Here we search among 10 crystals of the Cu3Au type that contain copper for a density of 7.569 g/cm³. A result within 0.300 g/cm³ counts as a match. We calculate the candidates one after another with r2SCAN in VASP. For each candidate, the mean atomic mass is already available. The table below lists it.

```
candidate  mean atomic mass (u)
Zr3Cu                     84.30
CuIr3                    160.05
Hf3Cu                    149.75
Ta3Cu                    151.60
NiCu3                     62.33
MnCu3                     61.39
In3Cu                    102.00
InCu3                     76.36
V3Cu                      54.09
AlCu3                     54.41
```

Earlier results for crystals of the Cu3Au type that contain copper show that those with a higher mean atomic mass mostly have a higher density as well. We can use this to guide our choice among the candidates. The first candidate is CuIr3. Its density comes out as 19.250 g/cm³. The result is above the target. Moving to a lower mean atomic mass leads to V3Cu, whose mean atomic mass is 54.09 u. The calculation gives 6.954 g/cm³. From a straight line through the two most recent results, we aim for a mean atomic mass of about 59.39 u. The nearest candidate left is MnCu3, at 61.39 u, and the calculation gives 8.181 g/cm³. If we draw a straight line through the last two results, it reaches the target at a mean atomic mass of roughly 57.75 u. The closest remaining candidate is AlCu3 (54.41 u), which gives 7.460 g/cm³. That is within the tolerance, which means we have found the crystal we wanted.